Our goal is a maximum zone-centre phonon frequency without LO shift of 698 cm⁻¹ for ScTaC2 (R-3m), within 1 cm⁻¹, and the setting we can change is the biaxial strain in the (0001) plane. We find it by running PBEsol calculations in the unnamed code. To answer this, we work with a short list of settings: -0.8, 0, +0.8 and +1.6 %. No other settings can be used for the runs.

The first run, at 0 %, gives 715 cm⁻¹. The result is higher than we want, but one run cannot tell us the direction to take. We therefore make a second run at +0.8 %, which gives 706 cm⁻¹.

A straight line through the last two runs reaches the target at about +1.51 %. The nearest setting available is +1.6 %, and it gives 698 cm⁻¹. This is close enough to the target of 698 cm⁻¹, so the search ends after three runs.

The following table gathers the runs we have just walked through, from first to last.

```
strain (%)  max. phonon at Γ, no LO shift (cm⁻¹)
0                                            715
0.8                                          706
1.6                                          698
```